Which of the crystals that contain aluminium has the wanted formation energy

Among 13 crystals that contain aluminium, we look for one with a formation energy of -2.1198 eV/atom, within 0.1000 eV/atom. The formation energy is calculated for one candidate at a time with PBE in Quantum ESPRESSO.

The starting point is the volume per atom of each candidate, which earlier calculations have already supplied:

| candidate | structure | volume per atom (Å³) |
|---|---|---|
| AlCu | WC type | 13.70 |
| Al3SbN2 | P3m1 | 15.72 |
| AlAg5 | P2/m | 17.44 |
| BaAl2PbO6 | R32 | 11.70 |
| Y2AlRuO6 | Fm-3m | 11.13 |
| AlNiCuPt | F-43m | 13.14 |
| ZnAl | R-3m | 15.86 |
| LiAlPb2O6 | P4/mmm | 14.51 |
| TiAl | P4/mmm | 16.21 |
| SrZrAl2O6 | R32 | 10.55 |
| Sc4AlN5 | C2/m | 10.92 |
| Al3AsN2 | Cmc2_1 | 13.76 |
| Al5Hg | P2/m | 18.00 |

The choice of candidates is guided by what earlier results show for crystals that contain aluminium: a larger volume per atom usually comes with a higher formation energy.

1. Starting with TiAl, we find a formation energy of -0.4133 eV/atom.
2. The result is above the target. Turning to a crystal with a smaller volume per atom, we pick BaAl2PbO6 (11.70 Å³) and get -2.1442 eV/atom.

With this, the target of -2.1198 eV/atom is met within the tolerance, and the search among the crystals is over.